**Biaxial strain in the (001) plane needed to reach a target density for SiC (rock salt)**

Using SIESTA with PBEsol, we look for the biaxial strain in the (001) plane at which the density of SiC (rock salt) comes to 3.861 g/cm³, to within 0.008 g/cm³. Runs are possible only at 0, +1, +2 and +3 %.

The search begins at 0 %, with a result of 4.016 g/cm³. Next is +1 %, chosen because stretching a crystal usually lowers its density and the value so far is too high. It gives 3.966 g/cm³. Following a straight line through the last two runs leads to about +3.1 %. At +3 %, nearest to that, the result is 3.864 g/cm³. The target of 3.861 g/cm³ is met within the tolerance, and the search is complete after three runs.